I want the band gap of PbSe (rock salt) to come to 0.75 eV, within 0.01 eV, and I search for the strain along [001] under uniaxial stress that achieves this with GLLB-SC calculations in GPAW. The crystal structures come from an earlier relaxation with PBEsol. Runs are available at -3, -2, -1 and 0 % and at no other setting.

Starting at 0 %, I obtain 0.81 eV. My first run already used a setting at one end of the range, and its value came out too high. That leaves only settings on one side, so I try -2 % next. It gives 0.69 eV. Drawing a straight line through the last two results, I expect the target near -1.0 %. I run the closest available setting, -1 %, and get 0.75 eV. The result lies within the tolerance, so I am done after three runs.